Among 13 crystals that contain scandium, we look for one with a mean nearest-neighbour distance of 2.8694 Å, to within 0.0300 Å. Candidates are calculated one after another with PET-OMAD-S in UPET. The mean atomic mass is already known for each candidate and is listed below.

```
candidate             mean atomic mass (u)
ScAlGaInAs4 (Pm)                        70
ScAg (CsCl type)                        76
Lu2Sc2Ga2InN7 (Imm2)                    57
Sc10GaInN12 (C2/m)                      33
Sc2TaNbN4 (P3m1)                        52
ScGaAsP (R3m)                           55
ScAlGaN3 (C2/c)                         31
ScAl2GaN4 (P3m1)                        28
NaSc2CuTe4 (P4/mmm)                     86
Sc3RhRu2 (P-3m1)                        73
ScInSnC2 (P-4m2)                        61
Sc5PN4 (C2/m)                           31
ScAlInN3 (Imm2)                         38
```

Earlier results for crystals that contain scandium show that those with a higher mean atomic mass mostly have a larger mean nearest-neighbour distance. This guides the choice of the next candidate.

The search begins with ScGaAsP, which gives 2.4348 Å.

To raise the result, NaSc2CuTe4 is taken next, with a higher mean atomic mass of 86 u. It gives 2.8861 Å.

This crystal meets the target 2.8694 Å within the tolerance, so it is the one sought. The search ends after two runs.